We look for the biaxial strain in the (001) plane that brings the mean nearest-neighbour distance of YNiBi (half-Heusler) to 2.7881 Å, allowing a deviation of 0.0040 Å. The runs are PBE calculations carried out in GPAW. Calculations are available only at -3, -1.5, 0, +1.5 and +3 %, so the answer has to be chosen from among these settings.

A first calculation at 0 % yields 2.8073 Å. The result up to now is too high. It is known that stretching a crystal usually moves its atoms apart, so the setting should be changed in that sense, and we therefore try −1.5 %, obtaining 2.7864 Å. This meets the target of 2.7881 Å within the tolerance, which ends the search.